PET-OMat-S calculations in UPET are used to find, among 10 films that contain antimony, one with a surface energy of 0.372 J/m². A result within 0.020 J/m² counts as a match. Candidates are calculated one by one.

Earlier calculations provide these values of the mean nearest-neighbour distance:

| candidate | crystal structure | film | mean nearest-neighbour distance (Å) |
|---|---|---|---|
| In3SbP2(100) | I-4m2 | 6.5 Å | 2.629 |
| Ge2BiSbTe5(010) | Cm | 12.3 Å | 2.840 |
| InSb(110) | zinc blende | 13.8 Å | 2.862 |
| GaAlSb2(11-20) | R3m | 8.8 Å | 2.681 |
| AlGaSbP(11-20) | P3m1 | 8.2 Å | 2.437 |
| AuSn2Sb2(100) | Aea2 | 9.9 Å | 2.785 |
| AlGa2InSb4(11-20) | R3m | 4.4 Å | 2.670 |
| Co2SbAsSe2(001) | P2_1 | 5.8 Å | 2.336 |
| GaSb(100) | I-4m2 | 8.3 Å | 2.855 |
| Ni3Sn2Sb2(001) | C2/m | 5.1 Å | 2.545 |

Earlier results for films that contain antimony show that a larger mean nearest-neighbour distance mostly goes with a lower surface energy. This guides the choice of candidates. Ge2BiSbTe5(010) is calculated first. It gives 0.061 J/m². This is too low. A crystal with a smaller mean nearest-neighbour distance is next: Ni3Sn2Sb2(001), with 2.545 Å. It gives 0.618 J/m². A straight line through the last two results puts the target at a mean nearest-neighbour distance of about 2.675 Å. Of the candidates left, AlGa2InSb4(11-20) comes nearest, with 2.670 Å. It gives 0.360 J/m². This crystal is the one sought. The search ends.